This section locates, by PBE calculations in VASP, the pressure for which the band gap of TaNbO5 (Cmcm) equals 1.58 eV within 0.06 eV. Calculations are available only at 0, 2, 4 and 8 GPa.

The calculation at 0 GPa, the starting point, gives 1.33 eV. Starting from an extreme setting, the first run fell short of the target. With one side of the range excluded, 2 GPa was chosen next and gave 1.42 eV. From the last two runs, a linear estimate puts the target at about 5.6 GPa. The closest available setting is 4 GPa, which gives 1.61 eV. The target of 1.58 eV is thus met within the tolerance, and the search stops here.